Using PBEsol+D3 in SIESTA, we look for a crystal with a band gap of 2.8 eV, within 0.2 eV, among 13 crystals that contain germanium. The candidates are calculated one by one. The atomic positions and cell shapes were relaxed with PBE first.

We already know the mean atomic mass of all candidates. They are listed below.

```
candidate,structure,mean atomic mass (u)
Si3Ge3N8,R3,29.59
GeSnO4,I4_1/a,42.56
Zn4SiGeO8,I-4,35.02
SiGeO4,Cc,27.45
Si2Ge2SN4O,Cm,30.55
Si3Ge2O10,C2,25.97
SiGeN2O,Cm,28.95
Si2GeO6,C2,24.98
Si3GeSn2N8,C2,36.17
SiGeSN2,Cm,32.16
MgZnGeO4,I2_12_12_1,32.33
SrCdGeTe4,P-42m,111.87
Si2GeSn3N8,Pm,42.64
```

Earlier results tell us something useful here: among crystals that contain germanium, the band gap is mostly smaller when the mean atomic mass is higher. The choice of candidates follows this trend. First we calculate Si2GeO6 and obtain 4.5 eV. Since we are above the target, we move to a higher mean atomic mass and try Si2GeSn3N8, with a mean atomic mass of 42.64 u. This gives 1.0 eV. A straight line through the last two results puts the target at a mean atomic mass of about 33.56 u. Of the remaining candidates, MgZnGeO4 (32.33 u) comes nearest, and it gives 2.4 eV. From a linear estimate based on the last two runs, the target should lie at a mean atomic mass near 29.38 u. The closest candidate left is Si3Ge3N8, with 29.59 u. Its result is 2.9 eV. We are within the tolerance now, so the search stops here with this crystal after four runs.